An elastic constant C13 of 118 GPa, within 4 GPa, is wanted from one of 16 crystals that contain cadmium. Calculations with LDA in SIESTA 5.4.2 test the candidates one after another. The formation energy of every candidate is known from earlier calculations. The table lists them.

| candidate | structure | formation energy (eV/atom) |
|---|---|---|
| InCdBiTe | R3m | -0.083 |
| ZnCd2F6 | P-3m1 | -2.504 |
| CdGeN2 | R-3m | 0.454 |
| CdCuO2 | P-4m2 | -0.979 |
| CdSe | P6_3/mmc | -0.454 |
| Cd5Se4S | R3m | -0.550 |
| CdSnO3 | R32 | -1.787 |
| CdPbSe2 | R-3m | -0.538 |
| Zn3CdCl8 | R-3m | -1.319 |
| MgCd2F6 | P-3m1 | -2.918 |
| Cd3TeS2 | P3m1 | -0.535 |
| ZnCdO2 | P-4m2 | -1.448 |
| CdHgS2 | P3m1 | -0.604 |
| MgCd2Se3 | P3m1 | -0.732 |
| ZnCdHgS3 | P3m1 | -0.694 |
| MgCdHgSe3 | P3m1 | -0.666 |

Among crystals that contain cadmium, those with a higher formation energy mostly have a lower elastic constant C13, according to earlier results. The search follows this.

1. The first candidate is MgCd2Se3. Its elastic constant C13 comes out as 44 GPa.
2. That is too low. So we take a crystal with a lower formation energy: ZnCd2F6, at -2.504 eV/atom. It gives 120 GPa.

So this crystal is the one. The search took two runs.